Which of 13 crystals that contain lead has a mean nearest-neighbour distance of 3.043 Å, within 0.030 Å? This was determined by calculating the mean nearest-neighbour distance of one candidate at a time in VASP 6.6.1 with rev-vdW-DF2. Values of mean atomic mass are known in advance for all candidates and are shown below.

| candidate | structure | mean atomic mass (u) |
|---|---|---|
| Pb3SeC | P3m1 | 142.52 |
| GePb3C2 | P6_3mc | 119.71 |
| CdPbSeS | P-6m2 | 107.66 |
| Pb4TeSeS2 | Pmm2 | 137.44 |
| CdPbTeSe | P-6m2 | 131.55 |
| MgPbO2 | P4mm | 65.88 |
| SiPbSb2 | R3m | 119.70 |
| In2Pb3S6 | P3m1 | 94.87 |
| CdSnPbTe4 | R3m | 135.53 |
| Pb4Te2SeS | Pm | 149.38 |
| MoPbSe2S2 | Cm | 87.54 |
| Si7Ge4PbC4 | P3m1 | 46.40 |
| Ag2PbBiI | P3m1 | 151.76 |

Previous results on crystals that contain lead were used as a guide. For these, a higher mean atomic mass has mostly been accompanied by a larger mean nearest-neighbour distance.

The first candidate is GePb3C2, for which a mean nearest-neighbour distance of 2.395 Å is obtained.

To bring the result up, Pb4Te2SeS was tried, having a higher mean atomic mass of 149.38 u. It gives 3.022 Å.

The search therefore stops here, since this is the crystal that was sought.